Locating the biaxial strain in the (0001) plane that yields a desired volume per atom for CoPtO2 (R-3m)

For CoPtO2 (R-3m), we vary the biaxial strain in the (0001) plane until the volume per atom matches 10.34 Å³ to within 0.03 Å³, calculated with HSE06 in the unnamed plane-wave code. No setting other than -1.2, 0, +1.2 and +2.4 % can be sampled.

At 0 %, the initial calculation yields 10.15 Å³.

The value obtained so far is too low. It is known that stretching a crystal usually gives it more volume, so the search moves to +1.2 % and obtains 10.34 Å³.

The search is complete after two runs, since this value matches the target within the tolerance.